Picking out one of the bismuth-doped crystals by its change in volume per atom

The task is to pick, from 12 bismuth-doped crystals, one with a change in volume per atom of 3.91 %, allowing 0.10 % either way. The change in volume per atom of each candidate is calculated with PBE in VASP, one at a time.

Earlier calculations already give the distance to the site's neighbours of each candidate, as listed in the following table.

| candidate | crystal structure | defect | mean distance to neighbours (Å) |
|---|---|---|---|
| PdSe2 | Pa-3 | Bi-doped, cell of 24 atoms | 2.74 |
| TaWMoN3 | R3 | Bi-doped, +0.75% biaxial strain in the (0001) plane, cell of 24 atoms | 2.45 |
| GeSb2Te4 | R-3m | Bi-doped, cell of 28 atoms | 3.15 |
| Re3MoTe4S4 | R3m | Bi-doped, cell of 24 atoms | 2.90 |
| Cu2ZnSnS4 | I-42m | Bi-doped, cell of 32 atoms | 2.65 |
| TiSi | Pnma | Bi-doped, cell of 32 atoms | 2.76 |
| Ba3Zn3P2TeO14 | P321 | Bi-doped, cell of 46 atoms | 2.01 |
| BaCrO2 | P4/mmm | Bi-doped, cell of 32 atoms | 2.26 |
| ZrHfCN | P4/mmm | Bi-doped, cell of 32 atoms | 2.45 |
| V6SnSb | Pm-3 | Bi-doped, cell of 32 atoms | 2.81 |
| MgF2 | Imma | Bi-doped, cell of 24 atoms | 2.42 |
| WMo3Si4Ge4 | P4mm | Bi-doped, cell of 24 atoms | 2.81 |

Our choice was guided by earlier results for bismuth-doped crystals, which show that those with a larger distance to the site's neighbours mostly have a smaller change in volume per atom.

The calculation for Bi-doped TiSi, the first candidate, gives 3.14 %. This is too low, so we next take a crystal with a smaller distance to the site's neighbours: Bi-doped Cu2ZnSnS4, whose distance to the site's neighbours is 2.65 Å. It gives 1.38 %. The result for Bi-doped Cu2ZnSnS4 moved away from the target, against the rule of thumb. So the distance to the site's neighbours is not all that counts, and we continue the search. We need to bring the value up, so the next crystal should have a smaller distance to the site's neighbours. We pick Bi-doped BaCrO2 (2.26 Å) and get 4.10 %. If the result changes linearly with the distance to the site's neighbours through the last two points, the target lies at about 2.29 Å. We therefore take Bi-doped MgF2, whose distance to the site's neighbours of 2.42 Å is the closest left, and get 3.93 %. With this result the crystal meets the requirement, and the search stops.